The question addressed was at what pressure the minimum direct gap of SrO (CsCl type) would be 3.200 eV, with a tolerance of 0.007 eV. It was answered by a series of r2SCAN calculations in VASP. No settings other than 0, 5, 10, 15 and 20 GPa could be used for the runs.

The initial setting was 0 GPa, for which 3.305 eV was obtained. Because the opening run sat at an extreme of the range and its result exceeded the target, the search continued from the one side left open. Setting 5 GPa was tried next and yielded 3.275 eV. The change was in the right direction but insufficient, so the setting was moved on to 15 GPa, which gave 3.204 eV. This met the target of 3.200 eV within the tolerance, and no further runs were made.